We want to find the biaxial strain in the (10-10) plane at which SiO2 (P6_222) has a strain normal to the plane of 0.99 %, give or take 0.20 %. To find it, we run r2SCAN in VASP. The set of possible runs is limited to -2, -1, +1 and +2 %.

The first run, at +2 %, gives -2.07 %.

The current value is too low. It is known that a crystal that is stretched in a plane usually gets thinner across it. Following that, the next setting is +1 %, with a result of -1.04 %.

A straight line through the last two results hits the target at roughly -1.0 %. The nearest setting to that is -1 %, which gives 1.03 %.

Since this is within the tolerance of the target value, there is no need for another run.